A search of films with (001) faces that contain silicon for a given work function

The question to be answered is which of 15 films with (001) faces that contain silicon has a work function of 4.34 eV, within 0.04 eV. The work function is calculated for one candidate at a time with PBE in the unnamed plane-wave code. The mean nearest-neighbour distance of each candidate is known from earlier calculations and is listed in the table below.

```
candidate       crystal structure                     film  mean nearest-neighbour distance (Å)
NiSi(001)                    Pnma                    5.6 Å                               2.2572
RuSi(001)                   P2_13                   11.8 Å                               2.4063
NiPdSi2(001)               P2_1/m                   11.9 Å                               2.3305
PtSi(001)                    Pnma                    9.0 Å                               2.4137
Mo3Si2Ge4(001)                  –  12 Å, Si at the surface                               2.6078
CrCoSi2(001)                 P2_1                   13.7 Å                               2.3212
ZrSi2(001)                   Cmcm                    7.4 Å                               2.5261
CoIrSi2(001)                 P2_1                   18.5 Å                               2.3660
SrSi2(001)                 P4_132                    8.2 Å                               2.6093
TiSi(001)                    Pnma                   10.0 Å                               2.4687
TiSiGe(001)                  C2/c                    4.4 Å                               2.5285
CoIrSiGe(001)                P2_1                    9.6 Å                               2.3378
CoNiSi2(001)                 P2_1                   17.9 Å                               2.3224
Co2PtSi6(001)                Immm                    5.8 Å                               2.2953
TiMo2Si6(001)                C222                   19.5 Å                               2.5190
```

Earlier results for films with (001) faces that contain silicon show a tendency for a larger mean nearest-neighbour distance to go with a smaller work function, and this tendency guides the search.

NiPdSi2(001) is calculated first. The result is 4.57 eV.

A value above the target calls for a crystal with a larger mean nearest-neighbour distance. The choice falls on RuSi(001) (2.4063 Å), which yields 4.65 eV.

Against expectation, RuSi(001) has taken the search further from the target. Thus the mean nearest-neighbour distance alone does not decide the outcome, and further candidates must be tried. Since the result exceeds the target, the next candidate should have a larger mean nearest-neighbour distance. TiMo2Si6(001) is chosen (2.5190 Å), and 4.30 eV is obtained.

This crystal meets the target within the tolerance, and no further candidates are examined after three runs.